For Si3N4 (P6_3/m), we search for the pressure that gives a lattice parameter c of 2.903 Å within 0.003 Å. The runs use PBEsol in VASP 6.6.1. Calculations are available only at 0, 4, 8 and 16 GPa.

We start at 16 GPa. This gives 2.859 Å. The value so far is too low. Since pressure usually shortens the lattice parameters, the next run uses 4 GPa. It gives 2.897 Å. The direction is right. The step was not large enough, so we continue to 0 GPa. It gives 2.911 Å. No setting meets the tolerance. The target of 2.903 Å lies between the results for 0 GPa and 4 GPa, two neighbouring settings. The closer one is 4 GPa, with 2.897 Å. A straight line between the two results reaches the target near 2.3 GPa.